### Dependence of the density of states near the Fermi level of Ni8Si3Ge (Pm) on the share of Ni replaced by Pt and choice of a working point

We look for the share of Ni replaced by Pt that brings the density of states near the Fermi level of Ni8Si3Ge (Pm) to 0.19 states/eV per atom within 0.01 states/eV per atom, calculating with PBEsol in Quantum ESPRESSO. All calculations start from structures that were relaxed earlier with PBE. Within this protocol, a run can be made at each of 0, 12.5, 62.5, 75 and 100 %, and at no setting outside this list.

Starting at 0 %, the result is 0.44 states/eV per atom. The value obtained at the extreme setting used first is too high. This leaves only the settings on one side to be examined, beginning with 12.5 %, for which the calculation gives 0.40 states/eV per atom.

The last two runs, joined by a straight line, point to roughly 78 %. The closest setting that can be used is 75 %, and it yields 0.28 states/eV per atom. Since the last step fell short, the search continues in the same direction to 100 %, which gives 0.19 states/eV per atom. This value satisfies the tolerance, so the protocol stops at this point.

For reference, every run from the steps above is collected here in the order it was made.

```json
[
  {"share replaced (%)": 0, "DOS within 0.4 eV of the Fermi level (states/eV per atom)": 0.44},
  {"share replaced (%)": 12.5, "DOS within 0.4 eV of the Fermi level (states/eV per atom)": 0.40},
  {"share replaced (%)": 75, "DOS within 0.4 eV of the Fermi level (states/eV per atom)": 0.28},
  {"share replaced (%)": 100, "DOS within 0.4 eV of the Fermi level (states/eV per atom)": 0.19}
]
```